For GeO (Cmc2_1), the pressure was sought at which the volume per atom equalled 14.111 Å³ to within 0.080 Å³. All runs used rev-vdW-DF2 in VASP. The calculations could be set up at 0, 1, 2 and 4 GPa and at no other settings.

The starting point was 0 GPa. The result was 15.059 Å³.

It was known that pressure lowers the volume per atom. As the current value was too high, the search moved to 2 GPa, which gave 14.127 Å³.

The result met the target of 14.111 Å³ within the tolerance, so no further runs were made.